We want the share of Ti replaced by Sc at which the volume per atom of Ti (hcp) reaches 16.87 Å³, within 0.30 Å³, and we find it with PBEsol calculations in Quantum ESPRESSO. The settings we can actually compute are 0, 12.5, 50 and 87.5 %, and that is the full list.

Running first at 87.5 %, we get 22.51 Å³. Starting at an end of the range, we get a value that is too high. That leaves one direction to search in. 50 % comes next and gives 19.77 Å³. A straight line through the last two runs hits the target at about 10 %. The nearest setting we can use is 12.5 %, and it gives 17.37 Å³. Fitting a straight line to the last two results, we land at roughly 5 %. The closest setting is 0 %, and there we get 16.72 Å³. This one lands close enough to 16.87 Å³, inside the tolerance, and the search ends.